The task here is to find the biaxial strain in its plane that brings the electron affinity of ZnBi2Te4 (single layer) to 4.427 eV, with a tolerance of 0.020 eV. The answer comes from calculations with HSE06@PBE using GPAW 26.7.0. These calculations start from structures that had been relaxed with PBE, not with the method used for the values themselves. Calculations are available only at the following settings: 0, +1.2, +2.4 and +3.6 %.

The first run, at 0 %, gives 4.290 eV. Since the first run already sat at one end of the range of settings and its value was too low, the remaining candidates all lie on one side of it. Of these, +1.2 % comes next, and it gives 4.330 eV. A straight line through the last two runs reaches the target at about +4.1 %. The nearest available setting is +3.6 %, which gives 4.607 eV. Taking the last two runs and joining them with a straight line, we expect the target at roughly +2.0 %. The closest available setting, +2.4 %, gives 4.429 eV. This is within the tolerance of the target, so the search ends here.